# The formation energy of crystals that contain palladium: selection of a crystal with the wanted value

From 9 crystals that contain palladium, a crystal with a formation energy of -0.724 eV/atom, within 0.030 eV/atom, is to be found. Candidates are calculated singly with PBEsol in GPAW 26.7.0.

The volume per atom of each candidate is known from earlier calculations and is listed below.

| candidate | structure | volume per atom (Å³) |
|---|---|---|
| ZrNi2PdSi4 | Pm | 14.1 |
| Co3Pd | P-6m2 | 11.7 |
| Co2Pd | CdI2 type | 12.1 |
| Ag2Au3Pd4Sn3 | P-3m1 | 17.2 |
| Cs2Pd3Se4 | Fddd | 28.2 |
| Pd3Ru3Si2Ge | P-6 | 14.0 |
| Fe4Co3Pd | P4/mmm | 11.7 |
| Ni3Pd2RuSi3 | Amm2 | 12.2 |
| LiPd2Ge | Heusler | 13.5 |

Earlier results for crystals that contain palladium show that those with a larger volume per atom mostly have a lower formation energy. This is used to guide the choice of candidates.

A formation energy of -0.278 eV/atom is obtained for Ag2Au3Pd4Sn3, the first candidate.

Since the value is too high, Cs2Pd3Se4 is calculated next for its larger volume per atom of 28.2 Å³. The result is -0.739 eV/atom.

The target of -0.724 eV/atom is met by Cs2Pd3Se4 at -0.739 eV/atom after two runs.